### Matching a wanted formation energy within a set of crystals that contain hafnium

The question was which of 10 crystals that contain hafnium had a formation energy of −0.596 eV/atom, within 0.100 eV/atom. The formation energy was calculated with PBEsol in VASP 6.6.1, one candidate at a time. The values of the mean atomic mass, known in advance for each candidate, are collected below.

```
candidate	mean atomic mass (u)
HfTiTe4 (Pc)	122.79
HfTaSi4 (P2/c)	78.63
Hf2TaNbN4 (P-6m2)	85.86
BaSrHfNbO6 (F-43m)	59.23
Hf5SiN8 (R-3m)	73.76
ZrHfNb2W2 (Imm2)	137.20
HfWSi (P3m1)	130.14
Zr2Hf2TiAlN6 (C2)	58.19
HfTi3CrN5 (I4mm)	44.41
BaHfTi2O6 (P4/mmm)	50.75
```

Earlier results for crystals that contain hafnium had shown that those with a higher mean atomic mass mostly had a higher formation energy, and this guided the choice. For Hf2TaNbN4, the first candidate, the formation energy was −1.609 eV/atom. As the value was below the target, HfTiTe4 was calculated next, having a higher mean atomic mass, 122.79 u. It gave −0.575 eV/atom. This crystal was therefore the one sought, and the search ended after two runs.